## Which of the crystals that contain gallium reaches the wanted volume per atom?

Among 8 crystals that contain gallium, we look for a volume per atom of 20.597 Å³ within 0.300 Å³, running WC calculations in GPAW 26.7.0 for one candidate at a time. Each candidate comes with a known mean atomic mass, listed below.

```
candidate,structure,mean atomic mass (u)
NaGaSe2,R-3m,63
AlGaSe3,R32,67
GaAlP2,P-4m2,40
AlGa2Sb3,I-4m2,89
Al2Ga2SbAs2P,Aem2,62
ZnGaInTe4,I-4,109
Al3GaAs2P2,P-4m2,45
AlGa2SbN2,P3m1,53
```

For crystals that contain gallium, earlier results show that the volume per atom mostly rises with the mean atomic mass, with a higher mean atomic mass giving a larger volume per atom. This steers the search.

First we calculate ZnGaInTe4 and obtain 30.839 Å³.

The result is too high, so we move to a crystal with a lower mean atomic mass: Al2Ga2SbAs2P, with 62 u. It gives 23.664 Å³.

The linear estimate through the last two points is a mean atomic mass of 42 u. The nearest candidate still open is GaAlP2, with 40 u. The result is 20.544 Å³.

This crystal is the one the search looks for, so it ends here.